At which thickness of a film with (110) faces does the surface energy of PbTe (rock salt) come to 0.17 J/m², within 0.01 J/m²? We determine this with PBE in VASP. Calculations are possible at 4.6, 9.3, 13.9 and 18.6 Å and at no intermediate or further settings.

The first run, at 18.6 Å, gives 0.26 J/m². A first result above the target at the outermost setting leaves only one direction open. The search therefore turns to 9.3 Å and finds 0.22 J/m².

This moves toward the target without reaching it, so the next run lies further on, at 4.6 Å. It gives 0.17 J/m². With this value inside the tolerance, no further run is needed.